**A target effective electron mass among crystals that contain gallium**

Search among 10 crystals that contain gallium for an effective electron mass of 0.248 mₑ, within 0.020 mₑ. Each candidate is calculated separately with PBE+D3(BJ), using SIESTA.

Earlier calculations give the minimum direct gap for each candidate, as listed below.

| candidate | minimum direct gap (eV) |
|---|---|
| Ga4SbAsP2 (P-42m) | 0.31 |
| GaAlN2 (R3m) | 2.72 |
| GaBP2 (P-4m2) | 0.74 |
| Al2Ga2Sb3As (Fmm2) | 0.58 |
| Ga4TeSe2S (P3m1) | 0.40 |
| AlGa2P2N (Imm2) | 0.47 |
| GaAlP2 (P-4m2) | 1.72 |
| GaInN2 (Cm) | 0.43 |
| LiGaF4 (R-3m) | 4.60 |
| Ga3InSe4 (P3m1) | 0.48 |

Earlier results for crystals that contain gallium show that those with a larger minimum direct gap mostly have a larger effective electron mass. This guides the choice of the next candidate.

We start with Ga3InSe4. The result is 0.083 mₑ. Too low. Next is a crystal with a larger minimum direct gap, namely GaAlP2 (1.72 eV), which gives 0.469 mₑ. From the last two results, a straight line places the target near a minimum direct gap of 1.01 eV. Nearest among those left: GaBP2 (0.74 eV). Result: 0.254 mₑ. This crystal meets the target 0.248 mₑ within the tolerance, so it is the one sought. The search ends after three runs.